Among 13 films that contain iridium, we look for a density of states near the Fermi level of 0.369 states/eV per atom with a tolerance of 0.040 states/eV per atom. The density of states near the Fermi level of each candidate is calculated with LDA in VASP 6.6.1, one at a time. The table below lists the mean nearest-neighbour distance for each candidate. These values come from earlier calculations.

```
candidate      crystal structure                     film  mean nearest-neighbour distance (Å)
PtIrSi2(100)                   –   7 Å, Ir at the surface                                2.339
MnIr(110)                 P4/mmm                    3.7 Å                                2.567
Ti2IrRu(110)                   –   9 Å, Ir at the surface                                2.573
PtIrGe2(100)              Pmn2_1                    5.5 Å                                2.433
IrRu(110)                      –   8 Å, Ir at the surface                                2.567
Ba2IrO4(001)                   –  13 Å, Ba at the surface                                2.189
AlIr(110)              CsCl type                   10.5 Å                                2.530
PtIrMo2(001)                   –  10 Å, Ir at the surface                                2.651
InIrBi(110)         half-Heusler                    6.8 Å                                2.719
PtIr(10-10)                 R-3m                    6.3 Å                                2.611
Pd3Ir(10-10)               P-3m1                    9.4 Å                                2.643
BaSrIrO4(001)                  –  13 Å, Sr at the surface                                2.171
NiIrRu2(110)                   –   8 Å, Ni at the surface                                2.487
```

Earlier results for films that contain iridium show that those with a larger mean nearest-neighbour distance mostly have a higher density of states near the Fermi level. This rule guides the choice of the next candidate.

The first calculation is for PtIrMo2(001) and gives 0.804 states/eV per atom.

The value exceeds the target, so a crystal with a smaller mean nearest-neighbour distance comes next. For AlIr(110), with 2.530 Å, the result is 0.350 states/eV per atom.

No further crystals need to be checked, because this result is within the tolerance. This crystal is the one that was looked for.